## Locating a chosen density among crystals of space group Pmma

We screen 9 crystals of space group Pmma for a density of 7.079 g/cm³, with a tolerance of 0.300 g/cm³. Each calculation uses PBEsol in GPAW and treats a single candidate. The following table gives the known mean atomic mass for all candidates.

| candidate | mean atomic mass (u) |
|---|---|
| Nb3W | 116 |
| VMoN2 | 44 |
| AgAuSn2 | 136 |
| Ti2SiGe | 49 |
| ZrTiGe2 | 71 |
| GeC | 42 |
| ZnCdSnO4 | 51 |
| ZnAu | 131 |
| Si3C | 24 |

Previous results on crystals of space group Pmma indicate that the density is mostly higher where the mean atomic mass is higher. The search relies on this trend.

Nb3W is calculated first. The result is 11.347 g/cm³. Since the value is above the target, we try ZnCdSnO4, with a lower mean atomic mass of 51 u. This gives 6.698 g/cm³. The result undershoots. A higher mean atomic mass should help, so we take ZrTiGe2 (71 u). It returns 6.896 g/cm³. The search is complete after three runs, as this crystal meets the target within the tolerance.